Which of 12 films that contain fluorine has a minimum direct gap of 6.3 eV, within 0.1 eV? To answer this, the minimum direct gap is computed for each candidate in turn, with r2SCAN in VASP. The table below lists the mean nearest-neighbour distance of each candidate as obtained in earlier calculations.

\begin{tabular}{lrrr}
\hline
candidate & crystal structure & film & mean nearest-neighbour distance (Å) \\
\hline
CdF2(111) & fluorite & 12.5 Å & 2.3410 \\
MgF2(001) & rutile & 7.5 Å & 1.9095 \\
CsKF2(110) & P4/mmm & 8.6 Å & 2.7383 \\
BaSrF4(100) & P4/nmm & 8.4 Å & 2.5025 \\
CsSbF6(11-20) & R-3 & 11.3 Å & 2.0451 \\
NaMgF3(001) & Pnma & 5.3 Å & 1.9851 \\
RbNaF2(110) & P4/mmm & 5.3 Å & 2.4108 \\
NaBF4(001) & Cmcm & 3.4 Å & 1.5624 \\
YOF(100) & P4/nmm & 5.7 Å & 2.2377 \\
SrZnAsF(100) & P4/nmm & 4.1 Å & 2.4152 \\
LuOF(0001) & R-3m & 6.2 Å & 2.2458 \\
PbClF(11-20) & P6\_3/mmc & 8.5 Å & 2.5003 \\
\hline
\end{tabular}

Previous results for films that contain fluorine show mean nearest-neighbour distance and minimum direct gap varying in opposite directions in most cases, those with a larger mean nearest-neighbour distance having a smaller minimum direct gap. This was used to direct the search.

1. The first calculation, for MgF2(001), yields a minimum direct gap of 6.9 eV.
2. Since the result is too high, NaMgF3(001) is chosen next for its larger mean nearest-neighbour distance of 1.9851 Å. Its calculated value is 6.6 eV.
3. A straight line through the last two results puts the target at a mean nearest-neighbour distance of about 2.0607 Å. Of the remaining candidates, CsSbF6(11-20) comes nearest, with 2.0451 Å, and gives 6.3 eV.

This crystal is therefore the one sought.